We vary the strain along [0001] under uniaxial stress for AlCuO2 (P6_3/mmc). The goal is a volume per atom of 9.647 Å³, within 0.010 Å³. The calculations use rigid-ion Morse in LAMMPS 22 Jul 2025. The runs are limited to -4.5, -3, -1.5 and 0 %.

At −4.5 %, the first run gives 9.577 Å³. So far the result is too low. Since stretching a crystal usually gives it more volume, we move to −1.5 %. The result is 9.738 Å³. The last two runs give a linear estimate of about −3.2 %. The nearest available setting is −3 %. There we get 9.649 Å³. This value is close enough to the target. No further runs are needed.